Pressure needed to reach a target lattice parameter c in YPbPI2 (P-6m2)

The task is to find the pressure at which YPbPI2 (P-6m2) has a lattice parameter c of 10.63 Å, to within 0.06 Å. The calculations use PBE+D3(BJ) in the unnamed plane-wave code. Keep in mind that runs exist only for 0, 2, 4 and 6 GPa, so the answer must be one of these settings.

At 2 GPa, the starting point, the result is 11.20 Å. The value so far is too high. Since pressure usually shortens the lattice parameters, the next setting to try is 6 GPa, which gives 10.61 Å. This is within the tolerance, so the search ends here.